### Adjusting thickness of a film with (010) faces to set the density of states near the Fermi level of Ta3CN2 (Amm2)

The aim is to find the thickness of a film with (010) faces at which the density of states near the Fermi level of Ta3CN2 (Amm2) equals 0.347 states/eV per atom to within 0.009 states/eV per atom. Calculations were performed with LDA in SIESTA 5.4.2. The calculations used crystal structures that had been relaxed with PBE. Calculations are available only at 4.6, 9.2, 13.8 and 18.5 Å.

At 4.6 Å, the first calculation yields 1.063 states/eV per atom.

A value that is too high at the very end of the range leaves only the settings on one side to be tried, and the search accordingly moved to 13.8 Å, where the result was 0.376 states/eV per atom.

The value approached the target but did not reach it. The next run, at 18.5 Å, yields 0.353 states/eV per atom.

This meets the target within the tolerance, so the search terminates.